Target: a minimum direct gap of 1.147 eV for Ga2AsP (I-42d), to within 0.008 eV. Variable: thickness of a film with (110) faces. Calculations: PBEsol, VASP. Calculations are available only at 5.9, 9.8, 13.7 and 17.7 Å.

Run 1: 13.7 Å, result 1.126 eV. Below target, direction unknown. A second run at 5.9 Å gives 0.510 eV. The last step moved the value away from the target. The next run is therefore on the other side, at 17.7 Å, and gives 1.145 eV. This meets the target within the tolerance. No further runs were made.